At which strain along [100] under uniaxial stress does the density of TiNbMo2 (Imm2) come to 8.647 g/cm³, within 0.005 g/cm³? I settle this with PBEsol calculations in VASP. My calculations are restricted to the settings -1.6, -0.8, 0, +0.8 and +1.6 %, so I cannot evaluate any value in between.

Run 1 is at -1.6 %. It gives 8.752 g/cm³. The result so far is too high. Since stretching a crystal usually lowers its density, I move to 0 %, which gives 8.699 g/cm³. A straight line through the last two runs reaches the target at about +1.57 %. The nearest available setting is +1.6 %, which gives 8.649 g/cm³. That meets the target of 8.647 g/cm³ within the tolerance, and the search ends after three runs.